# Finding the thickness of a film with (111) faces that gives CdF2 (fluorite) a target minimum direct gap

The goal is the thickness of a film with (111) faces that brings the minimum direct gap of CdF2 (fluorite) to 6.14 eV, within 0.01 eV. We calculate with PBE0@PBE in GPAW 26.7.0. The crystal structures come from an earlier relaxation with PBE. A run is possible at 9.5, 12.7, 15.9 and 19 Å, and at no setting in between or beyond.

The search begins at 15.9 Å, which gives 6.11 eV.

Since the value is too low and one run gives no direction, the next run goes to 12.7 Å. It returns 6.14 eV.

The target, 6.14 eV, is reached within the tolerance, and the search stops.